This section looks for a work function of 4.62 eV, within 0.05 eV, among 11 films with (100) faces that contain antimony. We compute the work function of each candidate separately, with PBEsol in the unnamed plane-wave code.

The table below gives the mean nearest-neighbour distance of every candidate. These values come from earlier calculations.

```
candidate        crystal structure                    film  mean nearest-neighbour distance (Å)
LaAgSb2(100)                P4/nmm                   6.6 Å                               2.9412
AlSb(100)                     Cmcm                  10.9 Å                               2.7393
InAu3BiSb(100)              P2_1/m                  14.8 Å                               2.7752
CoSbS(100)                  Pmn2_1                   7.2 Å                               2.2127
CaSb2(100)                    Cmcm                   6.8 Å                               3.0621
SrCaSb(100)                 I4/mmm                  12.1 Å                               3.2513
Ga2Pd4BiSb(100)                  –  7 Å, Bi at the surface                               2.5316
InAu3Sb2(100)               I4/mmm                   5.9 Å                               2.7525
InSb(100)                    I-4m2                   8.7 Å                               2.9811
GaPd2Sb(100)                Pmn2_1                   7.4 Å                               2.5168
YScSb(100)                  P4/nmm                   6.4 Å                               3.0104
```

Earlier results for films with (100) faces that contain antimony show that those with a larger mean nearest-neighbour distance mostly have a smaller work function. This guides the choice of candidate.

1. For Ga2Pd4BiSb(100), the first candidate, the work function is 4.38 eV.
2. The result is too low. We turn to a smaller mean nearest-neighbour distance and choose GaPd2Sb(100) (2.5168 Å). It yields 4.63 eV.

This meets the target of 4.62 eV, so the search ends here.